### Fermi velocity of SrFeO2 (P4/mmm) and the biaxial strain in the (001) plane required for a given value

The Fermi velocity of SrFeO2 (P4/mmm) is to be brought to 3.39 ×10⁵ m/s, within 0.01 ×10⁵ m/s, by adjusting the biaxial strain in the (001) plane. Each run is a WC calculation in SIESTA. The available runs are limited to the settings 0, +0.8, +1.6 and +2.4 %.

A first run at +0.8 % gives 3.28 ×10⁵ m/s. With the value too low and only one run available, the direction is unknown, and a second run at +2.4 % returns 3.11 ×10⁵ m/s.

Drawing a straight line through the two latest results gives roughly −0.24 %. The run is made at 0 %, the nearest available, and returns 3.39 ×10⁵ m/s. That result lies within the tolerance, and the search is complete.

The following table gives every run, in the sequence in which it was performed.

| strain (%) | mean Fermi velocity (×10⁵ m/s) |
|---|---|
| 0.8 | 3.28 |
| 2.4 | 3.11 |
| 0 | 3.39 |